We want to know at which thickness of a film with (0001) faces the surface energy of MoSi2 (P6_222) comes to 1.883 J/m², allowing 0.004 J/m² either way. PET-OMAD-S calculations in UPET will tell us. The settings you can choose from are 6.6, 8.8, 10.9 and 13.1 Å, and nothing in between can be run.

Starting at 6.6 Å, we obtain 2.018 J/m².

Our first run sat at the end of the range of settings, and its value came out too high. Only settings on one side remain, so we try 10.9 Å next, which gives 1.890 J/m².

The result moved the right way without reaching the target. A run further on, at 13.1 Å, gives 1.880 J/m².

This lies within the tolerance of the target, so no further runs are needed.